Finding the isotropic strain at which CsPbBr3 (cubic perovskite) reaches a target volume per atom

Here the isotropic strain is varied until the volume per atom of CsPbBr3 (cubic perovskite) comes to 39.1 Å³, allowing 0.2 Å³ either way. Each run is a PBEsol calculation in the unnamed plane-wave code. The set of settings is fixed at -3, -2.4, -1.8, -1.2, -0.6 and 0 %, and runs outside that set are not possible.

At 0 % the result is 40.5 Å³.

Here it helps to recall that a stretched lattice has more volume per atom. The value is currently too high, so the next run uses -0.6 % and gives 39.8 Å³.

A straight line through the last two runs reaches the target at about -1.20 %. The nearest available setting is -1.2 %, which gives 39.0 Å³.

That falls within the tolerance around the target, which ends the search.